## Searching among crystals of space group Pm for a given Young's modulus

This search looked for a crystal among 10 crystals of space group Pm with a Young's modulus of 94.11 GPa, within 3.00 GPa. The Young's modulus was computed one candidate at a time, with PBE in GPAW 26.7.0.

The following table gives the formation energy of the candidates, which had been calculated earlier.

| candidate | formation energy (eV/atom) |
|---|---|
| SiGe | 0.02 |
| AlGa2BAs4 | −0.19 |
| Al4AsP3 | −0.31 |
| Si5GeSn2 | 0.10 |
| Al4As3P | −0.25 |
| Cd4Te2SeS | −0.52 |
| MgZn2CdO4 | −1.59 |
| GaInTeS | −0.39 |
| Si5Sn3 | 0.12 |
| MgZn2CdTe3Se | −0.61 |

Among crystals of space group Pm, a higher formation energy had mostly come with a higher Young's modulus in earlier results, so this trend was followed when picking candidates.

The first calculation was for GaInTeS, and the result was 27.69 GPa.

Because the result was too low, the search turned to a higher formation energy. Si5Sn3, with a formation energy of 0.12 eV/atom, gave 103.08 GPa.

A straight line through the last two results put the target at a formation energy of about 0.06 eV/atom. Of the remaining candidates, SiGe came closest, with 0.02 eV/atom, and it gave 131.32 GPa.

The result for SiGe did not follow the rule of thumb and moved away from the target. Other factors besides the formation energy must have played a part, and the search went on. To bring the value down, a candidate with a lower formation energy was needed. The choice was Al4As3P, at −0.25 eV/atom, and its result was 92.99 GPa.

This identified the crystal that had been sought, so no more candidates were checked.